One candidate at a time, PBEsol runs in VASP look for a crystal among 8 films with (111) faces with a work function of 3.7 eV, within 0.1 eV. Each candidate's mean nearest-neighbour distance, taken from earlier calculations:

```
candidate       crystal structure                     film  mean nearest-neighbour distance (Å)
LiAl3(111)                      –  12 Å, Al at the surface                               2.8001
LiZn(111)                   Fd-3m                    3.5 Å                               2.5487
Y2Sn3Pb3(111)                   –  11 Å, Pb at the surface                               3.1414
Li3Mg2Ag3(111)                  –   9 Å, Li at the surface                               2.7772
Fe9Pt5Ru6(111)                  –  11 Å, Ru at the surface                               2.5307
CoPt(111)                       –   8 Å, Pt at the surface                               2.4205
CoAu(111)                       –   8 Å, Au at the surface                               2.4033
Al3Ir(111)             Cu3Au type                   11.1 Å                               2.6489
```

For films with (111) faces, earlier results suggest that the work function is mostly smaller where the mean nearest-neighbour distance is larger, so the choice follows the mean nearest-neighbour distance. First up is Al3Ir(111), at 4.5 eV. This is too high. The next candidate should have a larger mean nearest-neighbour distance. LiAl3(111), at 2.8001 Å, gives 4.1 eV. To come down, the next choice is Y2Sn3Pb3(111), whose mean nearest-neighbour distance of 3.1414 Å is larger. It gives 3.8 eV. This crystal fits the target, so the search stops here.